The strain along [100] under uniaxial stress at which the volume per atom of YGa2InO6 (Cm) attains 12.225 Å³, to within 0.010 Å³, is to be determined. For this purpose, calculations are carried out with PET-OMAD-S using UPET. The settings open to calculation are restricted to -2.4, -1.2, 0, +1.2 and +2.4 %.

The first run, at +1.2 %, gives 12.297 Å³. Because the current result is too high and stretching a crystal usually gives it more volume, the search proceeds to 0 %. The value found there is 12.229 Å³. The deviation from the target of 12.225 Å³ is within the tolerance, so the search stops here, after two runs in all.